Which of 13 crystals of space group P3m1 that contain nitrogen has a minimum direct gap of 0.41 eV, within 0.10 eV? I calculated the minimum direct gap for one candidate at a time, using mBJ in VASP. The structures used here were relaxed beforehand with PBE.

The table gives the known mean atomic mass of each candidate.

```
candidate  mean atomic mass (u)
Al5GaN6                    24.1
InAlN2                     42.5
ScGaN2                     35.7
ScInN2                     46.9
AlGaBN3                    24.9
ScAlN2                     25.0
ZnIn6SiN8                  55.9
ZnIn6SnN8                  61.6
Al7GaN8                    23.2
YAlGaN3                    37.9
GaIn5N6                    60.7
MgSnN2                     42.8
AlGa4InN6                  42.1
```

The choice of candidates rests on earlier results for crystals of space group P3m1 that contain nitrogen: those with a higher mean atomic mass mostly have a smaller minimum direct gap.

The first candidate is YAlGaN3, with a minimum direct gap of 2.40 eV.

The result is above the target, so I took ZnIn6SiN8, with a higher mean atomic mass of 55.9 u. It gives 0.69 eV.

The last two results give a linear estimate of about 58.8 u for the mean atomic mass. Among the remaining candidates, GaIn5N6 is nearest at 60.7 u. It gives 0.84 eV.

Against the rule of thumb, GaIn5N6 moved the value away from the target. The mean atomic mass evidently does not decide alone. I continued from there. Since the value is too high, the next choice is ZnIn6SnN8, whose mean atomic mass is higher at 61.6 u. The result is 0.41 eV.

This is the crystal in question. The search is finished after four runs.